The aim here is to find the uniaxial strain along z at which the width of the top valence band of MgI2 (CdI2 type) reaches 1.33 eV, within 0.02 eV. Calculations with PBE+D3(BJ) in the unnamed plane-wave code provide the answer. Because runs can only be performed at -3, -2.5, -1.5, -1, -0.5, 0, +0.5, +1, +1.5 and +3 %, the question comes down to choosing among these settings.

To begin with, a run at +0.5 % gives 1.26 eV. The result lies below the target. To find out which way to go, a second run is made at −0.5 %, and it gives 1.34 eV. The result sits close enough to the target to count as a hit, and the search finishes after two runs.